**Finding the strain along [0001] under uniaxial stress that gives ZrN (NiAs type) a chosen uniaxial stress**

The question is at which strain along [0001] under uniaxial stress the uniaxial stress of ZrN (NiAs type) reaches 3.19 GPa, within 0.50 GPa. Calculations with rev-vdW-DF2 in CP2K 2026.2 answer it. Values can be obtained at -1, -0.5, +0.5 and +1 %, but not in between.

The search starts at -0.5 %. This gives -2.43 GPa.

The result so far is too low. Since more stretching needs more tensile stress, the next setting is +0.5 %. It gives 2.36 GPa.

The target is not yet reached, though the step went the right way. The next run at +1 % gives 4.64 GPa.

The search ends without a match. +0.5 % and +1 % are adjacent settings, and their results bracket 3.19 GPa. Neither is close enough. +0.5 % comes closest, at 2.36 GPa. Between the two, a straight line crosses 3.19 GPa at about +0.68 %.